### Data on AgCl (rock salt): band gap versus thickness of a film with (001) faces

The aim here is to find the thickness of a film with (001) faces at which the band gap of AgCl (rock salt) reaches 1.3 eV within 0.1 eV, using WC calculations in ABINIT 10.8.3. The geometries were taken from an earlier relaxation with PBEsol. Runs are available at 5.4, 8.2, 10.9 and 13.6 Å and at no other settings, which means the setting in question can only be one of these.

The search begins at 13.6 Å, where the result is 0.8 eV.

The first run sat at one end of the available settings, and its value came out too low. That left settings on one side only, so the search moved to 8.2 Å, which gave 1.0 eV.

The last step went in the right direction but not far enough, so the next run goes further, to 5.4 Å, and gives 1.3 eV.

That is close enough to 1.3 eV to fall within the tolerance, and no further runs were needed.

The table below lists every run described above, in the order in which it was carried out.

```json
[
  {"thickness (Å)": 13.6, "band gap (eV)": 0.8},
  {"thickness (Å)": 8.2, "band gap (eV)": 1.0},
  {"thickness (Å)": 5.4, "band gap (eV)": 1.3}
]
```